The task is to find, among 10 crystals of space group R-3c, a crystal with a formation energy of −0.53 eV/atom. The tolerance is 0.10 eV/atom. The calculations use PBEsol in Quantum ESPRESSO, one candidate at a time.

The following table lists the volume per atom of the candidates. Each value is taken from earlier calculations.

```
candidate,volume per atom (Å³)
TiHgO3,11.34
Ru2O3,10.30
AlF3,11.19
AlInSe3,22.50
AlInO3,9.94
TaCuO3,10.92
LaAlO3,10.83
LiZn3SbO6,11.62
AlInS3,19.04
Au2I3,30.03
```

We use a rule from earlier results for crystals of space group R-3c. In these crystals, the formation energy mostly rises with the volume per atom. So a larger volume per atom points to a higher formation energy. The first crystal tried is LiZn3SbO6. The result is −1.43 eV/atom. Since the result is too low, the next candidate has a larger volume per atom. It is AlInS3, whose volume per atom is 19.04 Å³. The calculation gives −0.74 eV/atom. The last two results define a straight line. That line reaches the target at a volume per atom of about 21.30 Å³. Of the candidates left, AlInSe3 is nearest (22.50 Å³). It yields −0.53 eV/atom. The result lies within the tolerance. So this is the crystal sought.